### Searching among crystals of three elements for a crystal with a chosen bulk modulus

This workflow searches 15 crystals of three elements for one whose bulk modulus equals 85.18 GPa to within 5.00 GPa, calculating candidates one after another with MACE-MPA-0+D3(BJ) in MACE.

For each candidate, the mean nearest-neighbour distance is known from previous calculations. The values are as follows.

\begin{tabular}{lr}
\hline
candidate & mean nearest-neighbour distance (Å) \\
\hline
GaIn3S4 (Cm) & 2.4669 \\
HgSbS3 (P-1) & 2.3862 \\
AlGa2N3 (P3m1) & 1.9160 \\
YScO3 (R32) & 2.1559 \\
Ga5InP6 (Cm) & 2.3739 \\
Hg5Te3Se2 (Cm) & 2.7326 \\
Zr2SeS3 (P-3m1) & 2.5810 \\
GeBiTe3 (P-31m) & 2.6878 \\
Na3SbS4 (I-43m) & 2.5608 \\
Sc2Te2Se (R3m) & 2.7714 \\
MgZn5O6 (P31m) & 1.9821 \\
LiHO (R3m) & 1.3167 \\
GaAlSb2 (P-4m2) & 2.6537 \\
HfCdCl6 (R3) & 2.4842 \\
Si3As2O9 (P6\_3/m) & 1.6607 \\
\hline
\end{tabular}

The choice is guided by earlier results for crystals of three elements, where the bulk modulus is mostly lower when the mean nearest-neighbour distance is larger.

Beginning with Zr2SeS3, the workflow obtains a bulk modulus of 40.55 GPa. The result falls short of the target, so the search moves to Ga5InP6, whose mean nearest-neighbour distance of 2.3739 Å is smaller. It gives 83.71 GPa. Since the result lies within the tolerance around the target of 85.18 GPa, this crystal is the one sought, and the search is complete.